The goal is an electron affinity of 3.54 eV, to within 0.04 eV, among 12 films with (11-20) faces. Candidates are calculated one after another with PBEsol in GPAW 26.7.0. The calculations use structures relaxed previously with PBE. Table: band gap of each candidate, from earlier calculations.

| candidate | crystal structure | film | band gap (eV) |
|---|---|---|---|
| GaInAs2(11-20) | R3m | 8.4 Å | 0.9 |
| Cd2Hg2SeS3(11-20) | P3m1 | 10.7 Å | 1.2 |
| ZnCdO2(11-20) | P3m1 | 5.2 Å | 1.1 |
| Ga2AsP(11-20) | – | 8 Å, As at the surface | 1.6 |
| ZnCdTe2(11-20) | R3m | 4.5 Å | 2.3 |
| Ga2PN(11-20) | P3m1 | 5.3 Å | 1.0 |
| SiGeSn2(11-20) | R3m | 6.5 Å, H-capped | 1.1 |
| SnPbTeSe(11-20) | R3m | 4.5 Å | 1.2 |
| AlGaSbP(11-20) | R3m | 8.3 Å | 0.9 |
| Ga4SbAsP2(11-20) | – | 8 Å, As at the surface | 1.3 |
| GeTe(11-20) | R3m | 8.4 Å | 0.8 |
| AlBPN(11-20) | P3m1 | 7.9 Å | 1.7 |

Among films with (11-20) faces, a larger band gap has mostly gone with a smaller electron affinity in earlier results, and the search uses this.

1. Starting with GaInAs2(11-20), the electron affinity comes out at 4.08 eV.
2. Above the target. Next is Ga4SbAsP2(11-20), whose band gap is larger at 1.3 eV, with a result of 3.88 eV.
3. Too high, so next comes a crystal with a larger band gap: AlBPN(11-20), at 1.7 eV. It gives 3.52 eV.

This crystal matches the target value 3.54 eV, so the search stops after three runs.